The task is to pick out, from 10 crystals of two elements, one with an effective electron mass of 0.24 mₑ within 0.02 mₑ. The candidates are calculated singly with PBE+SOC in FLEUR MaX-R8.1. All geometries come from an earlier relaxation with PBEsol.

Here is the minimum direct gap of every candidate, as found in earlier calculations.

\begin{tabular}{lrr}
\hline
candidate & structure & minimum direct gap (eV) \\
\hline
KBr & rock salt & 4.3 \\
RbBr & rock salt & 4.2 \\
CaBr2 & Pnnm & 4.4 \\
ZrO2 & P4\_2/nmc & 4.2 \\
CdS & zinc blende & 1.1 \\
Mg3P2 & P-3m1 & 1.8 \\
CdF2 & fluorite & 3.5 \\
SrS & rock salt & 2.9 \\
CsBr & rock salt & 4.3 \\
BeS & zinc blende & 5.6 \\
\hline
\end{tabular}

Previous calculations on crystals of two elements show a pattern: where the minimum direct gap is larger, the effective electron mass is mostly larger as well. This steers our choice.

1. The search opens with CdF2. Its effective electron mass is 0.38 mₑ.
2. Too high. Going to a smaller minimum direct gap, we tried Mg3P2 (1.8 eV) and got 0.34 mₑ.
3. That is too high, so we moved to a crystal with a smaller minimum direct gap: CdS, at 1.1 eV. It gives 0.13 mₑ.

After three runs, we have not found the crystal we were looking for. The results and the search rule point to a minimum direct gap between 1.1 eV and 1.8 eV, aiming at 0.24 mₑ, yet no candidate left to try has a value there. Of everything computed, Mg3P2 came closest with 0.34 mₑ.